The search covers 8 crystals of space group P-43m that contain selenium, with the aim of finding a shear modulus of 14.77 GPa (tolerance 0.20 GPa). Candidates were calculated one after another with SevenNet-l3i5 in SevenNet.

Earlier calculations give the following values of the formation energy for the candidates.

```
candidate   formation energy (eV/atom)
Cd4TeSe3                       -0.5826
Mn3BeSe4                       -0.4818
Na3CaLaSe4                     -1.3449
Cd4Te3Se                       -0.5029
MnBe3Se4                       -0.6825
Na3CaYSe4                      -1.2804
Na3CaBiSe4                     -0.8546
Na3CaLuSe4                     -1.2502
```

For crystals of space group P-43m that contain selenium, earlier results indicate that the shear modulus tends to be higher when the formation energy is higher. This was used to select the next candidate.

Starting with Na3CaBiSe4, the shear modulus comes out as 6.59 GPa. Since the value falls short of the target, Mn3BeSe4 was taken next because of its higher formation energy of -0.4818 eV/atom. The result is 14.65 GPa. This crystal is the one sought, and the search ends after two runs.